From a set of 15 crystals of space group I-4m2, a crystal with a mean nearest-neighbour distance of 2.70 Å, within 0.03 Å, is to be found by successive PBEsol calculations with VASP 6.6.1. The table below lists the previously known mean atomic mass of each candidate.

| candidate | mean atomic mass (u) |
|---|---|
| SrCuAuGe2 | 98.7 |
| SnBiSbS4 | 82.5 |
| Mg4AsNCl2 | 32.1 |
| KMnAgS2 | 53.2 |
| La2H2C | 58.4 |
| Al2GaBiAs2 | 80.4 |
| Si7Sn3 | 55.3 |
| AlCoCuAg | 64.3 |
| FeCoB2 | 34.1 |
| LaTaO4 | 64.0 |
| Si3GeC2 | 30.2 |
| Al3Ga2Sb5 | 82.9 |
| LaV2BiO8 | 48.1 |
| V3W2C5 | 58.1 |
| TiSiSn2O8 | 36.8 |

Candidates are selected on the basis that, for crystals of space group I-4m2, earlier results mostly link a higher mean atomic mass with a larger mean nearest-neighbour distance.

Al2GaBiAs2 is calculated first and gives 2.52 Å.

The result lies below the target, and the next candidate is therefore SrCuAuGe2, whose mean atomic mass is higher at 98.7 u. A value of 2.69 Å is obtained.

With this value, the target of 2.70 Å is reached, and this crystal was taken as the answer after two runs.